# Finding the biaxial strain in its plane that gives ZnCdCl4 (single layer) the wanted electron affinity

Here we search for the biaxial strain in its plane at which the electron affinity of ZnCdCl4 (single layer) equals 4.03 eV to within 0.02 eV, using LDA in CP2K. Calculations are only available at the following settings: 0, +1.2, +2.4 and +3.6 %.

The first run, at 0 %, gives 3.92 eV. A first run at the outermost setting gave a value that was too low. The only way to go from there is toward the other end, so we tried +1.2 % next and got 4.02 eV. This meets the target of 4.03 eV within the tolerance, so no further runs are needed.